The task is to find, among 11 crystals that contain aluminium, a crystal whose band gap is 1.42 eV to within 0.10 eV. Each candidate is calculated separately using VASP with HSE06. For each candidate, the formation energy from earlier calculations is listed below.

| candidate | formation energy (eV/atom) |
|---|---|
| Al4GaAs3N2 (I-4m2) | -0.52 |
| Al5InN6 (P3m1) | -1.22 |
| AlInTe2 (I4/mcm) | -0.48 |
| AlAg2BSe4 (I-4) | -0.46 |
| AlAgS2 (P-4m2) | -0.86 |
| Nb6AlGa (Pm-3) | -0.26 |
| AlCd2AgTe4 (I-42m) | -0.54 |
| Al2BAs3 (Imm2) | -0.33 |
| AlGaSe2 (I4/mcm) | -0.71 |
| AlGaAu2Se4 (I-4) | -0.52 |
| Na2AlGaTe4 (Pc) | -0.77 |

To choose the next candidate, I relied on earlier results for crystals that contain aluminium: in these, a higher formation energy mostly comes with a smaller band gap.

First I calculated AlAg2BSe4, and the band gap is 2.38 eV. Since the result is too high, I moved to Nb6AlGa, whose formation energy is higher at -0.26 eV/atom. The result is 0.00 eV. From a linear estimate over the last two runs, the formation energy should be about -0.38 eV/atom. The closest remaining candidate is Al2BAs3 at -0.33 eV/atom, which gives 1.44 eV. That result, 1.44 eV for Al2BAs3, is close enough to 1.42 eV, and the search ends here after three runs.